The aim is to find the thickness of a film with (11-20) faces at which In4AsP3 (R3m) has an ionisation energy of 5.05 eV, within 0.01 eV. The ionisation energy is calculated with PBEsol+D3(BJ) in SIESTA. The structures used here come from a prior relaxation with HSE06. The settings at which a run can be performed are 4.2, 6.3, 8.4 and 10.5 Å, and no intermediate values are available.

The search starts at 8.4 Å, which gives 5.12 eV.

Since the value is too high and its dependence on the setting is not yet known, a second run is made at 4.2 Å. It gives 5.32 eV.

That step went the wrong way. The next run, at 10.5 Å, lies on the other side and gives 5.05 eV.

This meets the target of 5.05 eV within the tolerance, and the search is complete after three runs.